# Finding the share of Ag replaced by K at which AgBr (rock salt) reaches a wanted mean nearest-neighbour distance

This search targets a mean nearest-neighbour distance of 2.8389 Å (within 0.0200 Å) for AgBr (rock salt), varying the share of Ag replaced by K. All runs use PBEsol in SIESTA. Runs can be performed at 0, 25, 50, 75 and 100 %, but not at any intermediate setting.

A first run at 100 % gives 3.2740 Å. A value that is too high at an end setting leaves only one direction open. Moving that way, we try 75 % next and find 3.1512 Å.

Drawing a straight line through the latest two points puts the target near 11 %. At 0 %, the closest setting, the result is 2.8462 Å. This matches the target of 2.8389 Å within the tolerance, so the search ends.